Finding the strain along [100] under uniaxial stress at which HfTiSi4 (Amm2) reaches a target volume per atom

Here the strain along [100] under uniaxial stress is varied until the volume per atom of HfTiSi4 (Amm2) comes to 15.052 Å³, allowing 0.010 Å³ either way. Each run is a PBEsol calculation in GPAW 26.7.0. Runs can be set up at -1.5, -0.75, 0, +0.75 and +1.5 %, but not at any setting other than these.

The first calculation is at 0 % and yields 14.998 Å³. The value so far is too low. Since stretching a crystal usually gives it more volume, the next setting to try is +1.5 %, which gives 15.098 Å³.

From a straight line through the two most recent results, the target should be at about +0.81 %. The run at +0.75 %, as close as possible to that, gives 15.047 Å³. That falls within the tolerance around the target, which ends the search.